# The effective electron mass of YIn2BiO6 (P-3m1) as a function of biaxial strain in the (0001) plane

This brief looks for the biaxial strain in the (0001) plane at which YIn2BiO6 (P-3m1) has an effective electron mass of 0.61 mₑ, to within 0.01 mₑ. The calculations use PBEsol and are run with VASP 6.6.1. For reference, the available settings are 0, +1.5, +3 and +4.5 %, and no others.

We begin at +3 %, which gives 0.55 mₑ. With the value too low and only one point so far, we add a run at +1.5 %, which gives 0.50 mₑ. From the last two runs, a linear estimate gives roughly +4.8 %. The next run is at +4.5 %, the nearest available setting, with a result of 0.61 mₑ. That is close enough to the target of 0.61 mₑ, and the search stops here.